In this example we search among 9 crystals with the rock-salt structure. The goal is a transverse speed of sound of 5.5 km/s, within 0.1 km/s. We run MACE-MPA-0 calculations in MACE, one candidate after another.

Earlier calculations give the volume per atom of each candidate. The table below lists these values.

\begin{tabular}{lr}
\hline
candidate & volume per atom (Å³) \\
\hline
ZnO & 10.18 \\
InSb & 28.59 \\
YN & 14.85 \\
SrO & 17.55 \\
GdS & 22.19 \\
LiBr & 21.11 \\
TiN & 9.53 \\
LaSe & 28.38 \\
LaN & 18.62 \\
\hline
\end{tabular}

Earlier results for crystals with the rock-salt structure show a trend. Those with a larger volume per atom mostly have a lower transverse speed of sound. We use this to guide our choice.

The search starts at LiBr. There the transverse speed of sound is 2.2 km/s. The result is below what we want. We turn to TiN, which has a smaller volume per atom of 9.53 Å³. Its calculation gives 5.5 km/s. This is the crystal we were looking for. The search stops here.